# A wanted uniaxial stress for Si5GeN8 (Pm): finding the right strain along [100] under uniaxial stress

For Si5GeN8 (Pm), a uniaxial stress of 1.60 GPa is wanted, with a tolerance of 0.30 GPa. The strain along [100] under uniaxial stress is changed from run to run, and the uniaxial stress is calculated each time with CHGNet 0.3.0 in the chgnet package. Runs are restricted to a fixed set of settings, namely -1.6, -0.8, +0.8 and +1.6 %.

At -1.6 %, the first run gives -3.14 GPa. So far the result is too low. It is known that more stretching needs more tensile stress. Accordingly, -0.8 % is tried next, and -1.59 GPa is obtained. If a straight line is drawn through the last two results, the target is reached at about +0.85 %. The run is made at the nearest available setting, +0.8 %, and gives 1.61 GPa. The required accuracy has been reached, and the search is finished with three runs.